Our target is a linear thermal expansion coefficient at 300 K of 7.22 ×10⁻⁶/K for LiGaTe2 (I-42d), within 0.20 ×10⁻⁶/K. We vary the pressure and calculate each setting with PBEsol in VASP. We treat the settings as a discrete list: 0, 0.5, 1 and 2 GPa. A run at any value outside this list is not possible.

We start with 0.5 GPa and obtain 8.25 ×10⁻⁶/K.

Too high. With only one run we lack a direction, so we calculate at 1 GPa and find 7.34 ×10⁻⁶/K. This result meets the target within the tolerance, and the search ends.